The aim is an in-plane stress of 1.782 GPa for MnNi3 (Cu3Au type), within 0.300 GPa, and the setting to vary is the biaxial strain in the (111) plane. Each run is an MEAM calculation in LAMMPS 22 Jul 2025. Runs are possible at -1, -0.5, +0.5 and +1 %, and at no other settings.

At -0.5 % I obtain -1.692 GPa. The current result is too low. I use the fact that more stretching needs more tensile stress, so +1 % is the natural next step. It gives 3.053 GPa. A linear estimate based on the last two runs points to about +0.60 %. At +0.5 %, the nearest available setting, the result is 1.579 GPa. That meets the target 1.782 GPa within the tolerance, and I stop.